Among 16 crystals of three elements, one with an effective hole mass of 0.739 mₑ, within 0.060 mₑ, was sought by calculating candidates in sequence with GPAW and GLLB-SC. The crystal structures were relaxed beforehand with a different method, PBE.

For each candidate, the minimum direct gap was already available from earlier calculations. These values are as follows.

| candidate | structure | minimum direct gap (eV) |
|---|---|---|
| ZnPbS2 | R3m | 2.83 |
| CdHg5Te6 | C2 | 1.14 |
| MgGeP2 | I-42d | 2.61 |
| ZrSi5C6 | P3m1 | 1.56 |
| ZnBeS2 | P3m1 | 4.88 |
| HfPtGe | half-Heusler | 1.44 |
| Hf3SnO8 | P4/mmm | 3.69 |
| AlGa2N3 | P3m1 | 3.59 |
| ZnGeO3 | R3c | 2.96 |
| Al3InSb4 | Amm2 | 1.35 |
| Zn2SeS | P-4m2 | 2.63 |
| GaInN2 | Pmn2_1 | 1.02 |
| Ti3Bi4O12 | C2/m | 4.15 |
| Al5GaAs6 | Pmm2 | 2.52 |
| Al4AsP3 | Amm2 | 2.54 |
| Zn3Te2S | Cm | 1.19 |

Earlier results for crystals of three elements show that those with a larger minimum direct gap mostly have a larger effective hole mass, and I used this to guide the choice.

1. A first calculation for MgGeP2 gave 0.322 mₑ.
2. With the result too low, a larger minimum direct gap was called for, and ZnGeO3 (2.96 eV) came next, giving 3.155 mₑ.
3. A straight line through the last two results put the target at a minimum direct gap of about 2.66 eV. Of the remaining candidates, Zn2SeS came nearest (2.63 eV) and gave 0.333 mₑ.
4. To bring the value up, I chose ZnPbS2, whose minimum direct gap is larger at 2.83 eV. Its result was 0.714 mₑ.

This crystal is the one that was sought, and the search ended after four runs.